At which strain along [1-100] under uniaxial stress does the minimum optical phonon frequency of NbN (WC type) come to 510.08 cm⁻¹, within 0.80 cm⁻¹? We answer this with calculations using PBEsol in Quantum ESPRESSO. We restrict the calculations to the settings 0, +1, +2 and +3 %, since the setup admits no others.

Starting at 0 %, we find 525.40 cm⁻¹.

The first run uses the outermost setting and returns a value that is too high, so every remaining candidate lies on one side of it. The next run uses +2 % and gives 515.43 cm⁻¹.

The last two runs define a line that meets the target at roughly +3.1 %. We take the nearest setting, +3 %, and get 509.74 cm⁻¹.

This lies within the tolerance, and the search ends after three runs.